A target volume per atom for Sr2MgTeO6 (P4/mmm) and the pressure that yields it

We vary the pressure for Sr2MgTeO6 (P4/mmm). The goal is a volume per atom of 12.34 Å³, within 0.03 Å³. The calculations use r2SCAN in the unnamed plane-wave code. The runs are limited to 0, 2, 4 and 6 GPa.

We start at 0 GPa. The result is 12.94 Å³.

The result so far is too high. We know that pressure lowers the volume per atom. So the next run uses 4 GPa. It gives 12.53 Å³.

A straight line through the last two runs reaches the target at about 5.9 GPa. The nearest available setting is 6 GPa. It gives 12.34 Å³.

The tolerance is met. The search took three runs in total.